We have 13 crystals that contain bismuth. We want one whose effective electron mass is 0.13 mₑ, give or take 0.03 mₑ. The effective electron mass comes from PBE+D3(BJ) calculations in Quantum ESPRESSO, one crystal after another. Each candidate's band gap has been calculated before. The values are listed below.

\begin{tabular}{lrr}
\hline
candidate & structure & band gap (eV) \\
\hline
BiSbS3 & P2\_1/m & 0.462 \\
BiSbTeSe2 & R3m & 0.343 \\
AuBiH4O4 & P2/m & 2.210 \\
NaBiO2 & P4mm & 0.964 \\
KBiO2 & P4mm & 0.785 \\
BiIO & P4/nmm & 1.591 \\
AgBiCl4 & C2/m & 1.668 \\
Bi2SeSCl2 & Pmc2\_1 & 1.698 \\
BiSbS2I2 & Pmc2\_1 & 1.595 \\
LiBiCl4 & C2/m & 2.841 \\
Bi2Sb2Te2Se3S & Cm & 0.479 \\
Bi4SeS3Cl4 & Pm & 1.713 \\
Bi2Te2ICl & P3m1 & 1.001 \\
\hline
\end{tabular}

For crystals that contain bismuth, a larger band gap mostly means a larger effective electron mass. We use this to choose the next candidate.

We start with BiSbS2I2. The result is 0.32 mₑ.

Above the target. Next candidate: Bi2Te2ICl, with a smaller band gap of 1.001 eV. Result: 0.22 mₑ.

A straight line through the last two results puts the target at a band gap of about 0.466 eV. Of the remaining candidates, BiSbS3 comes nearest (0.462 eV). It gives 0.20 mₑ.

This is too high. So the next crystal should have a smaller band gap. We take BiSbTeSe2, with band gap 0.343 eV. It gives 0.12 mₑ.

That matches the target. The search stops here.